Finding the share of Ni replaced by Pd that gives Ni3Sb4 (C2/m) a chosen lattice parameter c

We want the share of Ni replaced by Pd that brings the lattice parameter c of Ni3Sb4 (C2/m) to 5.4727 Å, to within 0.0100 Å. Calculations with WC in SIESTA are used to find it. Calculations are available only at the following settings: 0, 33.3, 66.7 and 100 %.

Our first setting is 66.7 %. The result is 5.7331 Å.

This is above the target, and one run does not show which way to go, so a second run is made at 0 %. It gives 5.4749 Å. That is close enough to 5.4727 Å to fall within the tolerance, and the search stops after two runs.